# Adjusting pressure to reach a target mean nearest-neighbour distance in BaSrTi2O6 (P4/mmm)

Target for this search: a mean nearest-neighbour distance of 2.082 Å for BaSrTi2O6 (P4/mmm), within 0.002 Å, set by choosing the pressure. The runs are done with PET-MAD-S 1.6 in UPET. For now, the runs are limited to the settings 0, 3, 6 and 12 GPa.

Starting at 6 GPa, the calculation gives 2.103 Å. So far the result is too high. It is known that pressure usually brings the atoms closer together. Following this, the search moves to 12 GPa and obtains 2.083 Å. This lies within the tolerance, so the search ends here.